### Which of the crystals of space group Cmmm has the desired density of states near the Fermi level?

The aim was to find, among 9 crystals of space group Cmmm, a crystal whose density of states near the Fermi level is 0.63 states/eV per atom to within 0.02 states/eV per atom. Each candidate was calculated separately using TM in VASP.

Listed here is the mean nearest-neighbour distance of each candidate, as obtained in earlier calculations.

```
candidate,mean nearest-neighbour distance (Å)
Ti4CN,2.087
ScWO4,1.984
LaWO4,2.034
Zr4CN,2.281
ZnPd3,2.696
Cu3Ag,2.616
Hf4CN,2.235
Cu3Rh,2.562
AgPd3,2.753
```

As a guide, earlier results for crystals of space group Cmmm suggest that a larger mean nearest-neighbour distance usually goes with a higher density of states near the Fermi level, and candidates are chosen on that basis. The calculation for Cu3Rh, the first candidate, gives 0.71 states/eV per atom. That is too high, so the next candidate should have a smaller mean nearest-neighbour distance: Zr4CN, at 2.281 Å. It gave 0.62 states/eV per atom. With this result, the crystal sought has been found, after two runs.